At what strain along [010] under uniaxial stress does the volume per atom of Ta2O5 (Cmmm) come to 13.53 Å³, within 0.01 Å³? To answer this, we carried out PBEsol calculations with CP2K 2026.2. Runs could be performed only at -2, -1, 0, +1 and +2 %.

At 0 %, the first calculation yields 13.59 Å³. At this point the value is too high. It is known that stretching a crystal usually gives it more volume. Following this, we chose −2 %, which gives 13.46 Å³. A straight line through the last two runs reaches the target at about −0.9 %. The nearest available setting is −1 %, which gives 13.53 Å³. That result lies within the tolerance, so the search stops after three runs.